The share of Te replaced by S is sought at which Ga2Tl2Te3Se (Pma2) has a mean nearest-neighbour distance of 2.560 Å, to within 0.008 Å. The mean nearest-neighbour distance is calculated with PBEsol using GPAW. Calculations are available only at the following settings: 0, 33.3, 66.7, 83.3 and 100 %.

The first run, at 100 %, gives 2.539 Å. The first run used the extreme setting at one end of the available range, and its value was already too low. Only settings on one side of it could therefore raise the value, and the next run used 66.7 %, which gave 2.595 Å.

The linear estimate from the last two runs is about 88 %. The run is made at 83.3 %, the nearest available setting, and gives 2.559 Å. The result agrees with the target of 2.560 Å within the tolerance, so no further runs were made.